We searched for the thickness of a film with (110) faces that gave AlSb (zinc blende) a band gap of 0.469 eV, within 0.004 eV. The calculations used LDA in Quantum ESPRESSO 7.5. The answer had to come from runs at 6.5, 10.8, 15.2 and 19.5 Å. Those were the only settings allowed.

A first run at 6.5 Å came out at 0.000 eV. The first run had used the setting at one end of the range. Its result was too low. Only settings on one side were left. The next was 10.8 Å. It gave 0.467 eV. The result was close enough to the target of 0.469 eV. The search ended after two runs.